## The density of states near the Fermi level across crystals that contain rhodium and the choice of a candidate

In this protocol the density of states near the Fermi level of 15 crystals that contain rhodium is calculated one crystal after the other with rSCAN in GPAW 26.7.0 until one of them reaches 0.927 states/eV per atom within 0.030 states/eV per atom. The starting point is the volume per atom of the candidates, taken from earlier calculations and given in the following table.

| candidate | volume per atom (Å³) |
|---|---|
| NbRh (P4/mmm) | 15.65 |
| Rh2P (antifluorite) | 14.10 |
| RhSn2 (fluorite) | 21.38 |
| AlRh (CsCl type) | 13.32 |
| LiIn2Rh (Heusler) | 16.96 |
| SrRhAs (P6_3/mmc) | 23.24 |
| Rh2Bi (antifluorite) | 19.67 |
| In2Rh (antifluorite) | 21.06 |
| LiAl2Rh (Heusler) | 13.54 |
| LiGa2Rh (Heusler) | 13.56 |
| CuRh2Sn (Heusler) | 14.69 |
| MnRh2Sn (Heusler) | 15.39 |
| Li4RhH4 (I4/m) | 8.91 |
| NiRh2Sn (Heusler) | 14.56 |
| Li2AlRh (F-43m) | 13.33 |

Since earlier results for crystals that contain rhodium show a higher density of states near the Fermi level mostly accompanying a larger volume per atom, this relation serves as a guide in the search.

The first candidate is RhSn2, for which the density of states near the Fermi level comes out as 0.367 states/eV per atom. Since the result lies below the target, we turn to a crystal with a larger volume per atom, namely SrRhAs at 23.24 Å³. It gives 0.916 states/eV per atom. This lies within the tolerance around the target of 0.927 states/eV per atom, so this crystal is the one sought, found after two runs.